For Ge5TeSe4 (C2/m), a lattice parameter b of 3.9579 Å is targeted, with a tolerance of 0.0020 Å. The pressure is varied, and each setting is calculated with PBEsol in GPAW. The search is restricted to 0, 0.5, 1, 1.5 and 2 GPa, since runs are possible at these settings alone.

Starting at 0 GPa, the calculation returns 3.9791 Å. The value obtained so far was too high. It is known that pressure usually shortens the lattice parameters. The next run therefore used 1 GPa, on the side this points to. It gave 3.9591 Å. This value is within the tolerance. The search ends after two runs.